### Searching crystals that contain chromium for a wanted mean nearest-neighbour distance

The question was which of 11 crystals that contain chromium had a mean nearest-neighbour distance of 2.5414 Å, within 0.0200 Å. We calculated the mean nearest-neighbour distance one candidate at a time, with SevenNet-0 in SevenNet. We already had the mean atomic mass of all candidates. Here it is.

```
candidate           mean atomic mass (u)
ZrTiCrN3 (Imm2)                    38.85
Cr3Ga (Pm-3n)                      56.43
ZnCr2O4 (spinel)                   33.34
CrWN2 (P-3m1)                      65.96
Nb4Cr4CN3 (Amm2)                   52.80
CrHgPb2S4 (P4/mmm)                 99.40
TaNbCrN3 (Imm2)                    61.31
Cr2SeS (P3m1)                      53.76
CrPt2W5 (P-4m2)                   170.17
TiVCr2C2 (P4mm)                    37.80
NbCrS2O10 (P4)                     26.36
```

Among crystals that contain chromium, a higher mean atomic mass had mostly gone with a larger mean nearest-neighbour distance in earlier results. We used this to choose. TaNbCrN3 was calculated first. The mean nearest-neighbour distance was 2.1346 Å. Too low. The next candidate needed a higher mean atomic mass. CrHgPb2S4 had 99.40 u and gave 2.5090 Å. That was too low. So a crystal with a higher mean atomic mass came next: CrPt2W5, with 170.17 u. It gave 2.5644 Å. The search ended without a match. The results so far and the search rule put the wanted mean atomic mass between 99.40 u and 170.17 u. No untried candidate lay in that range. The closest result was that of CrPt2W5, at 2.5644 Å.